Which of 11 crystals of space group C2/m has a band gap of 1.3 eV, within 0.1 eV? To answer this, we calculate the band gap of one candidate after another with r2SCAN+D3(BJ) in GPAW. Each candidate's mean atomic mass is known already, and the table below lists it.

```
candidate   mean atomic mass (u)
GaInS2                      62.2
PdBi2                      174.8
Ga2Se2S3                    56.2
Zr2Sn3Se10                  88.6
ZrMo2O8                     37.4
ZrSn2S6                     57.9
ZrHf4S10                    75.1
BiBr                       144.4
HfSn3S8                     65.9
W2Se3S                     106.1
InBr3                       88.6
```

Since earlier results for crystals of space group C2/m show that a higher mean atomic mass mostly accompanies a smaller band gap, we let the mean atomic mass guide the choice.

1. The first calculation, for Zr2Sn3Se10, yields a band gap of 0.6 eV.
2. The value lies below the target, which points to a crystal with a lower mean atomic mass. For ZrSn2S6, with 57.9 u, the result is 1.0 eV.
3. This is too low, so a crystal with a lower mean atomic mass is taken next: ZrMo2O8, with a mean atomic mass of 37.4 u. It gives 3.3 eV.
4. A straight line through the last two results puts the target at a mean atomic mass of about 55.2 u. Of the remaining candidates, Ga2Se2S3 comes nearest (56.2 u), and it gives 1.4 eV.

The value is within the tolerance of the target, and this crystal is the one sought.